**Pressure needed for a chosen band gap in LiSiBO4 (I-4)**

The band gap of LiSiBO4 (I-4) should come to 6.77 eV, give or take 0.04 eV. We vary the pressure and compute the band gap with PBEsol+D3(BJ) in GPAW 26.7.0. Geometries were taken from an earlier relaxation with PBEsol. The search is limited to 0, 5, 10 and 15 GPa. Runs at other settings are not possible.

At 0 GPa, the first run gives 6.51 eV. The first run used an end setting and gave a value that was too low. Only settings on one side remain. The next is 10 GPa, which gives 7.04 eV. A straight line through the last two points gives about 4.9 GPa. The nearest available setting is 5 GPa. It yields 6.79 eV. That matches 6.77 eV within the tolerance, and the search is done.

Below is the full list of runs, in the order they were made.

```
pressure (GPa)  band gap (eV)
0                        6.51
10                       7.04
5                        6.79
```